The minimum direct gap of MgGeP2 (I-42d) is to be brought to 1.536 eV, within 0.010 eV, by adjusting the biaxial strain in the (100) plane. Each setting is calculated with LDA using CP2K. Calculations are available only at the following settings: -2, -1, 0, +1 and +2 %.

The first run, at −2 %, gives 1.289 eV.

The search proceeds to 0 % and obtains 1.446 eV. This follows from the first run, made at the edge of the range, having returned too low a value, which left only one side to explore.

Drawing a straight line through the last two results gives about +1.1 % for the target. The run is made at +1 %, the nearest available setting, and yields 1.515 eV.

That moved towards the target without reaching it, so the search goes further, to +2 %, which gives 1.573 eV.

Here the search finishes with no setting inside the tolerance. The results for +1 % and +2 %, which sit next to each other among the available settings, bracket the target of 1.536 eV. The nearest result is that of +1 %, 1.515 eV, and a linear estimate puts the target at about +1.4 %.